Here we search for the share of O replaced by P that gives MoO3 (sheet) a gap between filled and empty levels of 0.07 eV, within 0.10 eV. Each run is a calculation with PBEsol in GPAW. One practical point before we go on: calculations can be done only at 0, 4.17, 8.33 and 16.67 %.

At 8.33 %, the first calculation gives 0.61 eV. Too high. To see which way the value moves, we need a second run, this time at 16.67 %. It gives 0.00 eV. This falls within the tolerance, so the search is finished. Between the runs, the value should pass 0.07 eV at about 15.71 %, if we interpolate.